The aim is to find, among 12 crystals of space group P-3m1, a crystal whose volume per atom comes to 14.92 Å³ within 0.20 Å³. The volume per atom of one candidate at a time is calculated with PBE+U in VASP.

For every candidate, the mean atomic mass is known in advance and is listed in the following table.

```
candidate    mean atomic mass (u)
Ba5Ta2V2O15                 57.93
Cr2TlMo4O17                 40.17
Cs2FeCoF6                   49.46
BaV2Be2O8                   29.63
K3HoV2O8                    36.58
Na2VO2F                     24.65
NaFeS2O8                    22.58
Pb3Te2S                    151.48
Sr5V3Ni2O14                 38.85
SrNi2Si2O8                  29.94
V2MnCu6F18                  32.59
Mn2TlMo4O17                 40.42
```

In earlier results for crystals of space group P-3m1, a larger volume per atom mostly appears together with a higher mean atomic mass, and the search used this relation to decide which candidates to calculate.

1. A first calculation, for Mn2TlMo4O17, returns 15.50 Å³.
2. The result is too high. A crystal with a lower mean atomic mass is chosen next, namely K3HoV2O8, with 36.58 u, and the calculation gives 17.09 Å³.
3. The result for K3HoV2O8 moved away from the target, against the rule of thumb, which shows that the mean atomic mass is not all that matters. The search continues from here. Since the value lies above the target, the search moves to a lower mean atomic mass and takes NaFeS2O8 (22.58 u), which yields 13.25 Å³.
4. According to a linear estimate based on the last two results, a mean atomic mass of about 28.67 u should meet the target. Of the remaining candidates, BaV2Be2O8 lies closest at 29.63 u, and the calculation returns 14.97 Å³.

This crystal is therefore the one the search was looking for, found after four runs.